Using r2SCAN+D3(BJ) in VASP, we look for the strain along [0001] under uniaxial stress at which GeSnSe4 (P-3m1) reaches a transverse strain of 0.166 %, allowing 0.030 % either way. Runs can only be done at the following settings: -2.4, -1.2, +1.2 and +2.4 %.

At +2.4 %, the first calculation gives −0.174 %. The value so far is too low. Since a crystal that is stretched in one direction usually shrinks across it, the next setting to try is +1.2 %, and it gives −0.089 %. A linear estimate based on the last two runs lands at about −2.4 %. The run at the nearest setting, −2.4 %, gives 0.245 %. Drawing a straight line through the last two results puts the target near −1.5 %. We run the closest setting, −1.2 %, and get 0.114 %. So the target of 0.166 % is bracketed by two neighbouring settings, −2.4 % and −1.2 %, without either being close enough. The closest result is 0.114 %, for −1.2 %. A linear estimate between the two puts the crossing at about −1.7 %.